Matching a target bulk modulus within a set of crystals of two elements

Sought: which of 11 crystals of two elements has a bulk modulus of 40 GPa, within 9 GPa. The bulk modulus is calculated with rSCAN in VASP 6.6.1, one candidate at a time. Known mean nearest-neighbour distance of the candidates, from previous calculations:

| candidate | structure | mean nearest-neighbour distance (Å) |
|---|---|---|
| Si2Ge | I4_1/amd | 2.374 |
| SnC | zinc blende | 2.185 |
| BaO | rock salt | 2.768 |
| ZrC | zinc blende | 2.201 |
| TiN | rock salt | 2.115 |
| PbS | rock salt | 2.979 |
| ZrAs | rock salt | 2.727 |
| ZrN | rock salt | 2.291 |
| HfRu | CsCl type | 2.791 |
| TiPt3 | Cu3Au type | 2.774 |
| BaTe | rock salt | 3.544 |

Among crystals of two elements, a larger mean nearest-neighbour distance has mostly gone with a lower bulk modulus in earlier results. The choice is guided by this.

First candidate: SnC. Result: 138 GPa.

Too high. Next comes BaO, whose mean nearest-neighbour distance is larger (2.768 Å). Result: 77 GPa.

The last two results, joined by a straight line, point to a mean nearest-neighbour distance of about 3.122 Å. Nearest among those left is PbS (2.979 Å), which gives 60 GPa.

Above target, so the next candidate has a larger mean nearest-neighbour distance: BaTe at 3.544 Å, giving 30 GPa.

The search is closed with no result. The results and the guiding rule place the mean nearest-neighbour distance of the wanted crystal between 2.979 Å and 3.544 Å. None of the candidates not yet tried has a mean nearest-neighbour distance in that range. The closest was BaTe, with 30 GPa.